At which biaxial strain in its plane does the electron affinity of Sb2Te3 (single layer) reach 4.652 eV within 0.050 eV? Determined by calculations with HSE03 in VASP 6.6.1. Before these calculations, all structures were relaxed with PBEsol. Runs are possible only at 0, +1.5, +3 and +6 %.

At 0 %: 4.147 eV. Since the first run, at an extreme setting, fell short, the remaining candidates all lie on one side. +3 % gives 4.662 eV. That matches 4.652 eV within tolerance, and the search stops here, after two runs. Exactly 4.652 eV lies at about +2.94 %, interpolated between runs.